# Selecting among films that contain oxygen by ionisation energy

This part of the data set looks for a crystal among 11 films that contain oxygen whose ionisation energy is 2.60 eV, to within 0.20 eV. Candidates are calculated one after the other with PBEsol+U in SIESTA. The calculations start from crystal structures that had previously been relaxed with PBEsol. Earlier calculations supply the band gap of the candidates, and the table below gathers these values.

\begin{tabular}{lrrr}
\hline
candidate & crystal structure & film & band gap (eV) \\
\hline
Li2MnO2(0001) & P-3m1 & 15.7 Å & 1.932 \\
MgTi2O5(001) & Cmcm & 10.0 Å & 2.746 \\
HfTiO4(100) & Pmn2\_1 & 3.9 Å & 4.488 \\
ScInCu2O4(010) & C2/m & 4.9 Å & 0.857 \\
Cs2CuAuO2(010) & C2/m & 8.7 Å & 1.294 \\
TiSiO4(100) & Cmmm & 6.2 Å & 3.603 \\
AlInCu2O4(11-20) & P-3m1 & 6.1 Å & 0.802 \\
TiGe2O6(001) & C2 & 11.6 Å & 3.442 \\
TiO2(001) & I4\_1/amd & 7.2 Å & 1.804 \\
Cu2O(111) & Pn-3m & 9.8 Å & 0.825 \\
BaSrTiSnO6(100) & I-4 & 11.3 Å & 2.448 \\
\hline
\end{tabular}

The choice of candidates followed a trend seen in earlier results for films that contain oxygen, where a larger band gap mostly comes with a higher ionisation energy.

The search starts with HfTiO4(100), whose ionisation energy comes out at 7.47 eV. Since the value lies above the target, the search moves to a smaller band gap and takes Cs2CuAuO2(010) (1.294 eV), which yields 2.50 eV. That result matches the target of 2.60 eV, so this crystal is the one that was sought.